Among 11 strontium-doped crystals that contain oxygen, one with a change in volume per atom of −1.64 %, to within 0.30 %, is sought. Each candidate is calculated in turn with r2SCAN in VASP. Earlier calculations give the distance to the site's neighbours for every candidate, as listed below.

```
candidate  crystal structure                      defect  mean distance to neighbours (Å)
Ba2H3NO6               P-62m  Sr-doped, cell of 24 atoms                           2.8158
BaCu2O2             I4_1/amd  Sr-doped, cell of 30 atoms                           2.6341
PbTiO3                  P4mm  Sr-doped, cell of 40 atoms                           2.6755
LaCeO2                  R-3m  Sr-doped, cell of 28 atoms                           2.5470
LaCrO3                  R-3c  Sr-doped, cell of 40 atoms                           2.6998
MgO                rock salt  Sr-doped, cell of 54 atoms                           2.2993
YClO                  P4/nmm  Sr-doped, cell of 24 atoms                           2.4949
KNO3                     R3m  Sr-doped, cell of 35 atoms                           2.6571
LaY2AlO6                  R3  Sr-doped, cell of 30 atoms                           2.4984
KReO4                 I4_1/a  Sr-doped, cell of 24 atoms                           2.6437
CsRbSb2O6              Fm-3m  Sr-doped, cell of 40 atoms                           2.7877
```

For strontium-doped crystals that contain oxygen, earlier results link the distance to the site's neighbours to the change in volume per atom: where the distance to the site's neighbours is larger, the change in volume per atom is mostly smaller. The choice of candidates follows this.

Sr-doped KReO4 comes first and gives a change in volume per atom of −4.66 %.

This is too low, so a crystal with a smaller distance to the site's neighbours is next: Sr-doped YClO, at 2.4949 Å. It gives 2.53 %.

A linear estimate from the last two results gives a distance to the site's neighbours of about 2.5812 Å. Of the remaining candidates, Sr-doped LaCeO2 (2.5470 Å) is closest. It yields 0.01 %.

Linear estimation places the target at a distance to the site's neighbours near 2.5811 Å. Among the candidates left, Sr-doped BaCu2O2 lies nearest, at 2.6341 Å, and its result is −1.92 %.

The crystal matches the target of −1.64 %. The search ends after four runs.